We search 13 crystals that contain copper for one with a formation energy of -0.7515 eV/atom, within 0.0400 eV/atom. Each candidate is calculated separately with PBEsol in VASP. We already have the mean nearest-neighbour distance of every candidate from earlier calculations. The table shows them.

| candidate | mean nearest-neighbour distance (Å) |
|---|---|
| Zr3Cu3PdSi2 (P-62m) | 2.505 |
| Al8CoCuRh2Ru4 (Cmmm) | 2.530 |
| CuAu3 (P4/mmm) | 2.710 |
| NiCu2Pt (C2/m) | 2.522 |
| CuAg2PtSn2 (Immm) | 2.719 |
| Zr4CuAuSe8 (F-43m) | 2.507 |
| ZnCd2CuO4 (Amm2) | 2.022 |
| Al3Cu (P-3m1) | 2.642 |
| Be2InCuS4 (I-42m) | 2.191 |
| InCuAu (half-Heusler) | 2.672 |
| CuIr (CsCl type) | 2.547 |
| In2CuAg (P-3m1) | 2.663 |
| ZnCu2GeS4 (Pmn2_1) | 2.259 |

Among crystals that contain copper, mean nearest-neighbour distance and formation energy mostly rise together: a larger mean nearest-neighbour distance tends to mean a higher formation energy. This guides our choice.

We start with ZnCd2CuO4, which gives -0.9504 eV/atom. This is too low, so we pick a crystal with a larger mean nearest-neighbour distance: Be2InCuS4, at 2.191 Å. It gives -0.7574 eV/atom. The target is met by Be2InCuS4, at -0.7574 eV/atom, after two runs.